Finding a target density of states near the Fermi level among crystals that contain tin

The task is to find, among 14 crystals that contain tin, a crystal whose density of states near the Fermi level is 0.51 states/eV per atom within 0.02 states/eV per atom. I run PBE+D3(BJ) in CP2K 2026.2 for one candidate after another. From earlier calculations I already know the mean nearest-neighbour distance of every candidate:

\begin{tabular}{lrr}
\hline
candidate & structure & mean nearest-neighbour distance (Å) \\
\hline
Li4SiSnAs4 & Amm2 & 2.50 \\
Li5AlAgSn & R3m & 2.71 \\
SnP & WC type & 2.81 \\
SnC & rock salt & 2.41 \\
CdSnO2 & Amm2 & 2.20 \\
SrSnSe3 & P6\_3/mmc & 2.89 \\
AuSn & NiAs type & 2.84 \\
AgAu2Sn & P-6m2 & 2.75 \\
Li4SiSnP4 & Amm2 & 2.38 \\
SnO & P4/nmm & 2.27 \\
Cu2AgSn & Pm & 2.68 \\
SnPbSeO2 & I4mm & 2.42 \\
Ge3Sn & R3m & 2.52 \\
InSn & NiAs type & 3.09 \\
\hline
\end{tabular}

I choose the candidates using a trend from earlier results: among crystals that contain tin, the density of states near the Fermi level is mostly higher where the mean nearest-neighbour distance is larger.

My first calculation is for SnP, which gives 0.39 states/eV per atom.

The result is below the target. I therefore choose InSn, with a larger mean nearest-neighbour distance of 3.09 Å, and get 0.51 states/eV per atom.

It matches the target of 0.51 states/eV per atom within the tolerance, so this is the crystal I was looking for.